The task is to find, among 11 crystals of four elements, a crystal whose effective electron mass is 0.419 mₑ, with a tolerance of 0.050 mₑ. Each candidate is calculated in turn using SCAN in VASP. All structures had first been relaxed with PBE, and the calculations were then done on them.

Previous calculations provide the band gap of each candidate, and the table below gathers them together.

```
candidate,band gap (eV)
CaMgSO (Pmmm),0.904
Cs4PdPtF12 (R-3m),2.183
Ta2NbVO10 (Amm2),2.153
Mg6ZnCdSe8 (C2/m),0.994
LiTa2AgO6 (Cmmm),1.908
AlGaIn2O6 (P-6m2),2.095
TiSnPb2O6 (P4/mmm),2.185
LaLu2YO6 (Pm),3.989
Ca2ZrHfO6 (R3m),4.214
Mg6BiSbAs2 (Fmm2),0.366
Al3Ga2InN6 (Cm),2.076
```

The choice is guided by earlier results for crystals of four elements, in which those with a larger band gap mostly have a larger effective electron mass as well. We start with Mg6BiSbAs2. Its effective electron mass is 0.100 mₑ. The result is below the target. We therefore move to a larger band gap and take CaMgSO (0.904 eV), which gives 0.293 mₑ. From the last two results, a straight line suggests a band gap of about 1.255 eV. The remaining candidate closest to this is Mg6ZnCdSe8 (0.994 eV), giving 0.240 mₑ. With Mg6ZnCdSe8 the value moved in the wrong direction, which shows that band gap does not decide everything. The search continues. Since the value falls short of the target, the next candidate should have a larger band gap. This is LiTa2AgO6, at 1.908 eV, which yields 0.445 mₑ. That matches the target, 0.419 mₑ, and the search ends here.